### Target density for Te (P3_221): search over share of Te replaced by Se

The aim is to find the share of Te replaced by Se at which the density of Te (P3_221) reaches 5.6 g/cm³, within 0.1 g/cm³. This is determined by calculations with PBE+D3 in CP2K. Runs can be performed at 0, 33.3, 66.7, 83.3 and 100 %, and at no other setting.

A first calculation at 33.3 % gives 6.0 g/cm³.

Being too high, and with the direction not yet known from one run, the result calls for a second run at 66.7 %. This gives 5.7 g/cm³.

The deviation from the target is within the tolerance. The search therefore ends.